Using SevenNet with SevenNet-0+D3(BJ), I determine at which biaxial strain in the (110) plane the mean nearest-neighbour distance of Ba2ZrTiO6 (P4/mmm) is 2.185 Å, to within 0.002 Å. My calculations are restricted to the settings -2.4, -1.6, -0.8 and 0 %, so I cannot evaluate any value in between.

My first calculation is at 0 %, with a result of 2.196 Å.

So far the value is too high. It is known that stretching a crystal usually moves its atoms apart. I therefore choose -1.6 % as the next setting and obtain 2.174 Å.

The linear estimate from the last two runs is about -0.80 %. The closest setting is -0.8 %. It gives 2.186 Å.

This is within the tolerance, so I stop here.

The table below lists all runs described above, in the order in which I made them.

```
strain (%)  mean nearest-neighbour distance (Å)
0                                         2.196
-1.6                                      2.174
-0.8                                      2.186
```